The aim is to determine the strain along [0001] under uniaxial stress for which Ta2Mo2CN3 (P3m1) attains a density of 12.139 g/cm³, within a tolerance of 0.006 g/cm³. The calculations are carried out in VASP 6.6.1 with PBEsol. Calculations are available only at the following settings: -1, -0.5, 0, +0.5 and +1 %.

At 0 %, the initial calculation yields 12.170 g/cm³.

So far the result is too high. It is known that stretching a crystal usually lowers its density. The search therefore moves to +0.5 %, which yields 12.139 g/cm³. This value meets the target of 12.139 g/cm³ within the tolerance, which concludes the search.